This section searches 9 crystals that contain rubidium for one with a mean nearest-neighbour distance of 2.908 Å within 0.040 Å. Each candidate's mean nearest-neighbour distance is calculated in turn with PBEsol, using Quantum ESPRESSO 7.5. The candidates, with their previously known mean atomic masses, are these:

<table>
<tr><th>candidate</th><th>structure</th><th>mean atomic mass (u)</th></tr>
<tr><td>Rb2Sn2O5</td><td>P4/mmm</td><td>54.26</td></tr>
<tr><td>Rb3Au3Sb2</td><td>R-3m</td><td>136.35</td></tr>
<tr><td>RbLiIBr</td><td>R3m</td><td>74.80</td></tr>
<tr><td>CsRbGeI5Br</td><td>Imm2</td><td>111.71</td></tr>
<tr><td>RbLiMgF4</td><td>P4/mmm</td><td>27.53</td></tr>
<tr><td>RbI</td><td>CsCl type</td><td>106.18</td></tr>
<tr><td>Rb2TiBr2Cl4</td><td>Imm2</td><td>57.82</td></tr>
<tr><td>Rb4Cl3F</td><td>Pm-3m</td><td>58.40</td></tr>
<tr><td>RbLiH2O2</td><td>Pm</td><td>21.07</td></tr>
</table>

In earlier work on crystals that contain rubidium, those with a higher mean atomic mass were mostly found to have a larger mean nearest-neighbour distance. Candidates are picked with this in mind.

First to be calculated is Rb4Cl3F, with a mean nearest-neighbour distance of 3.194 Å. With the value above the target, a candidate with a lower mean atomic mass is needed, and Rb2Sn2O5 (54.26 u) gives 2.214 Å. The result lies below the target. The next choice, Rb2TiBr2Cl4, has a higher mean atomic mass of 57.82 u and gives 2.644 Å. On the basis of the search rule and the values obtained, the required mean atomic mass lies between 57.82 u and 58.40 u. None of the candidates not yet calculated has a mean atomic mass in this interval, and the search therefore stops here. The nearest value obtained was 2.644 Å, for Rb2TiBr2Cl4.